# Finding the pressure that gives ZrTi2Pb3O9 (Cmmm) its target volume per atom

The question for ZrTi2Pb3O9 (Cmmm) is at which pressure its volume per atom reaches 12.781 Å³, within 0.020 Å³. We answer it with r2SCAN calculations in VASP. We can run the calculations at 0, 1.5, 3 and 4.5 GPa and at no other settings.

Starting point: 0 GPa, which gives 13.009 Å³.
So far the result is too high. We know that pressure lowers the volume per atom, so that points to 1.5 GPa as the next setting. It gives 12.897 Å³.
From the last two runs, a linear estimate lands at about 3.1 GPa. The closest setting we can use is 3 GPa. Result: 12.790 Å³.
The search ends here, since this is within the tolerance. Total: three runs.